At which strain along [100] under uniaxial stress does the transverse strain of InCuPt2 (P4/mmm) reach -0.721 %, within 0.080 %? Calculations with PBE in VASP 6.6.1 answer this. The runs are limited to -2, -1, +1 and +2 %.

First run: at -2 %, the value is 0.800 %. The current value is too high. The next setting follows from physics, because a crystal that is stretched in one direction usually shrinks across it. We choose -1 %. It yields 0.398 %.

Drawing a straight line through the last two results gives about +1.8 %. The nearest setting we can use is +2 %. There the value is -0.721 %. This result meets the target. The search stops after three runs.